**Finding the biaxial strain in the (001) plane that gives AlGa2BN4 (P-42m) a chosen density**

In this part I wanted to find out at which biaxial strain in the (001) plane the density of AlGa2BN4 (P-42m) reaches 4.957 g/cm³, within 0.005 g/cm³. To answer this I ran calculations with rev-vdW-DF2 in VASP. Runs were possible only at 0, +0.75, +1.5 and +2.25 %, so I had to choose from these values.

I began with a run at 0 %, which gave 4.991 g/cm³. The value so far was too high. Since stretching a crystal usually lowers its density, I moved to +0.75 %, which gave 4.954 g/cm³.

Because this result is within the tolerance of the target, I did not need any further runs. Between the runs, the value should pass exactly 4.957 g/cm³ at about +0.689 %, according to an interpolation.